A crystal with a target effective hole mass among crystals that contain cadmium

I wanted to find, among 13 crystals that contain cadmium, one with an effective hole mass of 1.53 mₑ give or take 0.05 mₑ. Each candidate was calculated in turn with PBE+D3(BJ) in the unnamed code.

From earlier calculations I already had the band gap of each candidate:

```
candidate           band gap (eV)
Zr2CdHgP3Cl3 (Cm)            0.46
Cd2BrCl3 (P3m1)              2.88
Cd3Br2Cl4 (P-1)              2.99
CdPbI4 (R-3m)                1.90
CdSnO2 (P4mm)                0.58
ZnCd3Se4 (I-42m)             0.69
MgCdH4O4 (C2/m)              2.47
CdSnO2 (P2_1/m)              0.52
ZnCdSn2O6 (R3)               1.22
CdCl2 (P-4m2)                2.98
CdMoTeO6 (P-42_1m)           3.09
ZnCd3Br2Cl6 (P3m1)           2.87
CdSe5 (Pmn2_1)               0.43
```

Earlier results for crystals that contain cadmium suggest that the effective hole mass is mostly larger when the band gap is larger. That guided my choice.

I started with CdCl2, which gives 1.10 mₑ. The value is too low, so CdMoTeO6 is tried next for its larger band gap of 3.09 eV. It gives 1.82 mₑ. This is too high, so a crystal with a smaller band gap is next: Cd3Br2Cl4, with 2.99 eV. It gives 1.25 mₑ. After three runs, I have to stop here without a match. Going by the results so far and the rule I used to choose candidates, the crystal I'm after should have a band gap between 2.99 eV and 3.09 eV, but none of the candidates I haven't tried yet falls in that range. The closest I got was 1.25 mₑ for Cd3Br2Cl4.